### Searching crystals of two elements for a chosen Fermi velocity

Which of 10 crystals of two elements has a Fermi velocity of 11.92 ×10⁵ m/s, within 0.10 ×10⁵ m/s? We calculate the Fermi velocity for one candidate at a time with HSE12s in VASP. We already know the volumes per atom from earlier calculations. They are:

```
candidate     structure  volume per atom (Å³)
Al2Pt      antifluorite                  17.0
NbSi2            I4/mmm                  14.4
TiSi          CsCl type                  14.7
TiSi2            I4/mmm                  13.9
HfBe2            P6/mmm                  13.0
GaP           rock salt                  16.6
Al2Ru      antifluorite                  16.1
TiP           rock salt                  15.0
Al2Co      antifluorite                  14.4
Al2Ir      antifluorite                  16.5
```

A guide for crystals of two elements: when the volume per atom is larger, the Fermi velocity is mostly higher. Earlier results show this.

We start with Al2Co, which gives 7.95 ×10⁵ m/s. This lies below the target. We move to a larger volume per atom and pick GaP (16.6 Å³). It gives 9.41 ×10⁵ m/s. Since the value is too low, the next candidate has a larger volume per atom. That is Al2Pt, with 17.0 Å³. Its result is 11.93 ×10⁵ m/s. So this crystal is the one. The search took three runs.